The aim of this experiment is to find the strain along [001] under uniaxial stress at which TiSiGe (F222) has a transverse strain of 0.3 %, with a tolerance of 0.1 %. The runs use PBE in VASP 6.6.1. The possible settings for a run are limited to -3, -1.5, +1.5 and +3 %, so the answer has to be found among these values.

Run 1 is made at -3 %. It gives 0.6 %. Because a crystal that is stretched in one direction usually shrinks across it, a result that is too high tells us which side to search next. The protocol takes -1.5 % and obtains 0.3 %. That is within the tolerance, and no further run is needed.